**Tuning the effective hole mass of ZnSiN2 (P3m1) by biaxial strain in the (10-10) plane**

The biaxial strain in the (10-10) plane at which the effective hole mass of ZnSiN2 (P3m1) equals 0.60 mₑ within 0.01 mₑ is sought. Calculations are carried out with PBE in VASP. Runs are possible at the following settings only: -1, 0, +1 and +2 %.

Starting at +1 %, the first result is 0.54 mₑ. The value obtained so far lies below the target. To determine the direction in which to proceed, a run at +2 % is added, and 0.51 mₑ is obtained. A linear estimate places the target at about -1.0 %. Since -1 % is the nearest setting available, the next run is made there, with a result of 0.60 mₑ. This is within the tolerance around the target of 0.60 mₑ, and the search is ended after three runs.

For reference, all runs are tabulated below in order of execution.

```
strain (%),hole mass (mₑ)
1,0.54
2,0.51
-1,0.60
```